Problem: which of 9 crystals that contain hafnium has a minimum direct gap of 2.15 eV, within 0.10 eV? The minimum direct gap is calculated with PBEsol in VASP, one candidate at a time. From earlier calculations, the formation energy of every candidate is known. The values are:

<table>
<tr><th>candidate</th><th>structure</th><th>formation energy (eV/atom)</th></tr>
<tr><td>Hf2Sn2SeS7</td><td>P1</td><td>-0.8719</td></tr>
<tr><td>HfGe3O8</td><td>Amm2</td><td>-2.0437</td></tr>
<tr><td>BaSrHf2O6</td><td>Imm2</td><td>-3.5059</td></tr>
<tr><td>CaHfPb2O6</td><td>P4mm</td><td>-2.1607</td></tr>
<tr><td>ZrHf2Pb3O9</td><td>P4/mmm</td><td>-2.5941</td></tr>
<tr><td>Hf2SiSnO8</td><td>P-1</td><td>-2.8639</td></tr>
<tr><td>ZrHf2O6</td><td>Immm</td><td>-3.5864</td></tr>
<tr><td>Zr3HfS8</td><td>Pmm2</td><td>-1.3917</td></tr>
<tr><td>HfSi2GeSn2N8</td><td>Cm</td><td>-0.4871</td></tr>
</table>

For crystals that contain hafnium, earlier results indicate that the minimum direct gap is mostly smaller where the formation energy is higher. The choice of candidates follows this trend. Hf2Sn2SeS7 is calculated first and gives 0.32 eV. The value is below the target. The next candidate, ZrHf2Pb3O9, has a lower formation energy of -2.5941 eV/atom and yields 2.38 eV. Linear estimate: formation energy about -2.4018 eV/atom. Nearest remaining candidate: CaHfPb2O6, -2.1607 eV/atom. Result: 1.76 eV. The search ends without a match. From the results so far and the rule that guided the search, the wanted crystal should have a formation energy between -2.5941 eV/atom and -2.1607 eV/atom, but none of the untried candidates falls in that interval. The closest result was that of ZrHf2Pb3O9, at 2.38 eV.